Target: a maximum gap near the Fermi level of 0.949 eV, within 0.080 eV, among 12 point defects in crystals that contain gallium. Each candidate is calculated in turn using PBEsol in VASP.

The distance to the site's neighbours of each candidate, from earlier calculations, is listed below.

\begin{tabular}{lrrr}
\hline
candidate & crystal structure & defect & mean distance to neighbours (Å) \\
\hline
Ga2AsP & P-4m2 & S-doped, cell of 32 atoms & 2.46 \\
Al3Ga2AsP4 & R3m & Pb-doped, cell of 30 atoms & 2.67 \\
GaAl3N4 & P-43m & 6.25\% C & 1.96 \\
GaInP2 & Cm & 25\% Sn & 2.57 \\
GaBPN & Pmn2\_1 & Hg-doped, cell of 32 atoms & 2.21 \\
Al2Ga3As5 & Cm & C-doped, cell of 30 atoms & 2.00 \\
AlGa3P4 & P-42m & 8.33\% Si, +2.4\% biaxial strain in the (001) plane & 2.29 \\
Ga2Cu2SeS3 & C2 & 25\% Pd & 2.38 \\
AlGa2InO6 & R3 & Zn-doped, cell of 40 atoms & 2.13 \\
AlGaInN3 & P3m1 & 16.7\% Ge & 1.91 \\
AgGaS2 & I-42d & N-doped, cell of 32 atoms & 2.03 \\
AlGaIn2O6 & Cm & Sn-doped, cell of 30 atoms & 2.02 \\
\hline
\end{tabular}

The choice is guided by earlier results for point defects in crystals that contain gallium: where the distance to the site's neighbours is larger, the maximum gap near the Fermi level is mostly smaller.

1. A first calculation, for GaInP2 with 25% Sn, gives 0.503 eV.
2. The result falls short, so a smaller distance to the site's neighbours is tried: Ga2Cu2SeS3 with 25% Pd, at 2.38 Å, gives 0.397 eV.
3. Against the rule of thumb, Ga2Cu2SeS3 with 25% Pd lands further from the target. The distance to the site's neighbours alone does not decide the outcome, and the search goes on. As the value is below the target, Zn-doped AlGa2InO6 is chosen next for its smaller distance to the site's neighbours of 2.13 Å. It yields 2.692 eV.
4. A straight line through the last two results puts the target at a distance to the site's neighbours of about 2.32 Å. Of those left, AlGa3P4 with 8.33% Si comes nearest (2.29 Å) and gives 0.995 eV.

That matches the target of 0.949 eV within the tolerance, so this is the crystal looked for, found after four runs.